Ge (diamond): matching a target ionisation energy by varying the thickness of a hydrogen-capped film with (001) faces

We searched for the thickness of a hydrogen-capped film with (001) faces that gave Ge (diamond) an ionisation energy of 5.113 eV, within 0.020 eV. The calculations used PBEsol in GPAW. The available settings were 5.7, 7.1, 8.5 and 10 Å. No others could be used.

We started at 8.5 Å. The result was 4.795 eV. The value lay below the target. One run could not tell us which way to move. At 7.1 Å, we got 4.932 eV. The result improved but did not reach the target. At 5.7 Å, further along, we got 5.102 eV. That fell within the tolerance. No further run was needed.